### Target density for ZnCo6GeC2 (P4/mmm): search over biaxial strain in the (001) plane

At which biaxial strain in the (001) plane does the density of ZnCo6GeC2 (P4/mmm) come to 8.39 g/cm³, within 0.02 g/cm³? Calculations with PET-OMAD-S in UPET 0.3.1 are used to answer this. Runs can be performed at -1.6, -0.8, 0, +0.8 and +1.6 %, and at no other setting.

At -0.8 %, the first run yields 8.65 g/cm³.

It is known that stretching a crystal usually lowers its density. As the value was too high, the search moved to +0.8 %, and the result was 8.47 g/cm³.

Linear estimation from the last two runs places the target near +1.51 %. The closest available setting, +1.6 %, gives 8.38 g/cm³.

This is within the tolerance, and the search was stopped after three runs.